### Finding the strain along [0001] under uniaxial stress that gives WSiGe (P3_212) a chosen uniaxial stress

This section looks for the strain along [0001] under uniaxial stress at which the uniaxial stress of WSiGe (P3_212) comes to 4.3 GPa (to within 0.5 GPa). The calculations use r2SCAN+D3(BJ)-ATM in the unnamed code. Only the settings -1.5, -0.75, +0.75 and +1.5 % are available for calculation.

A first calculation at +0.75 % yields 2.4 GPa. The value so far is too low. Since more stretching needs more tensile stress, the next setting to try is +1.5 %, which gives 4.6 GPa. That is close enough to the target to count, and the search ends here. If we interpolate between the runs, the value of exactly 4.3 GPa corresponds to about +1.398 %.